Selection of crystals of space group R-3m by bulk modulus

The search looked for a bulk modulus of 84 GPa, within 6 GPa, among 14 crystals of space group R-3m. Each candidate was calculated in turn in the unnamed code at the PBEsol level.

Earlier calculations had given the mean nearest-neighbour distance for each candidate, listed in the table below.

| candidate | mean nearest-neighbour distance (Å) |
|---|---|
| Sc3AlN4 | 2.17 |
| Sc2PSe | 2.63 |
| Cu4GeTe5 | 2.71 |
| MgSn3C4N8 | 1.53 |
| YHfC2 | 2.36 |
| Y4GaAgHg2 | 3.11 |
| Y2Ni3S2 | 2.35 |
| ScTaC2 | 2.23 |
| TiTaGe2 | 2.57 |
| KCrS2 | 2.58 |
| AgSnBi | 2.82 |
| Sc3GaN4 | 2.20 |
| Zn2InN | 2.32 |
| Sc3InN4 | 2.24 |

The search was guided by a trend seen earlier for crystals of space group R-3m: where the mean nearest-neighbour distance was larger, the bulk modulus was mostly lower.

The calculation for Sc3AlN4, the starting candidate, gave 222 GPa.

To bring the value down, AgSnBi was calculated next, its mean nearest-neighbour distance being 2.82 Å and thus larger. The result was 44 GPa.

To raise the value, Sc2PSe was calculated next, its mean nearest-neighbour distance being 2.63 Å and thus smaller. The result was 96 GPa.

Drawing a straight line through the previous two results pointed to a mean nearest-neighbour distance of about 2.67 Å. Among those left, Cu4GeTe5 (2.71 Å) was closest. Its result was 80 GPa.

With this result the crystal sought was found, and no further candidates were calculated.